Runs with rev-vdW-DF2 in Quantum ESPRESSO determine at which biaxial strain in the (0001) plane the volume per atom of Ga2GeBi2Te7 (P3m1) equals 30.018 Å³, within 0.010 Å³. The search is limited to the settings -1.5, -0.75, 0, +0.75 and +1.5 %.

We start at 0 % and obtain 29.946 Å³. The value so far is too low. Since stretching a crystal usually gives it more volume, the search moves to +0.75 %, which gives 29.989 Å³. A linear estimate from the last two runs puts the target near +1.26 %. We run at +1.5 %, the closest available setting, and obtain 30.023 Å³. The result matches the target of 30.018 Å³ within the tolerance, and the search stops after three runs.